This search looks among 12 films that contain carbon for a minimum direct gap of 3.4 eV, within 0.1 eV, calculating one candidate at a time with r2SCAN in VASP 6.6.1. Each candidate's mean nearest-neighbour distance, known from earlier calculations, is given in the following table.

| candidate | crystal structure | film | mean nearest-neighbour distance (Å) |
|---|---|---|---|
| Mg2C(110) | antifluorite | 15.3 Å | 2.30 |
| TaSiC2(11-20) | R3m | 6.4 Å | 1.88 |
| K4HfCS6(010) | Imm2 | 5.7 Å | 2.38 |
| CaCN2(11-20) | R-3m | 3.7 Å | 1.49 |
| LiC(100) | Immm | 9.1 Å | 1.71 |
| Rb2CO3(10-11) | P6_3/mcm | 4.1 Å | 1.80 |
| K2PtC2(11-20) | P-3m1 | 10.2 Å | 2.03 |
| KSeCN(010) | Pbcm | 6.7 Å | 1.73 |
| Si2GeSnC2(100) | I-4m2 | 3.5 Å | 1.95 |
| Cs2PtC2(11-20) | P-3m1 | 11.5 Å | 2.15 |
| LaCO(010) | C2/m | 5.9 Å | 1.95 |
| Si4SnC(100) | Imm2 | 3.6 Å | 2.08 |

For films that contain carbon, earlier results indicate that the minimum direct gap is mostly smaller where the mean nearest-neighbour distance is larger, which informs the choice of candidate.

First, Si4SnC(100) is calculated, giving 1.3 eV.

Too low. Next comes LiC(100), whose mean nearest-neighbour distance is smaller at 1.71 Å, and it gives 3.8 eV.

From a linear estimate through the last two results, the target lies near a mean nearest-neighbour distance of 1.77 Å. The closest remaining candidate is Rb2CO3(10-11), at 1.80 Å, giving 3.4 eV.

With the target of 3.4 eV met within the tolerance, this crystal is the one that was looked for.